### In-plane stress of MgCo6Si4Ge2 (P3m1) as a function of biaxial strain in the (0001) plane

For MgCo6Si4Ge2 (P3m1), the biaxial strain in the (0001) plane is varied until the in-plane stress is within 0.60 GPa of 5.65 GPa. The runs use SevenNet-l3i5 in SevenNet 0.13.0. The available settings are limited to -2, -1, +1 and +2 %.

At -2 %, the first calculation gives -7.15 GPa. So far the result is too low. It is known that more stretching needs more tensile stress. This points to +1 % as the next setting, and it gives 3.06 GPa. Fitting a straight line to the last two results puts the target near +1.8 %. The run is made at +2 %, the nearest available setting, giving 5.83 GPa. The result lies close enough to the target of 5.65 GPa, so no further run is needed.